Our question concerns TaNbN2 (Imm2): which share of N replaced by B yields a lattice parameter a of 2.994 Å within 0.006 Å? We proceed by running SevenNet-0 calculations in SevenNet. Since calculations could be done at 0, 5, 12.5 and 25 % only, the question must be answered among these values.

Starting at 5 %, we find 2.977 Å. The value is below the target. With only one point we cannot tell the direction, so we try 25 % as well, which gives 3.040 Å. Drawing a straight line through the last two results, we expect the target near 10.4 %. We therefore run at 12.5 %, the closest available setting, and obtain 3.007 Å. So the search ends without a match. Between 5 % and 12.5 % the result passes through 2.994 Å, but neither setting lands within the tolerance. The nearer is 12.5 % (3.007 Å). Interpolating linearly, the target would be met at about 9.3 %.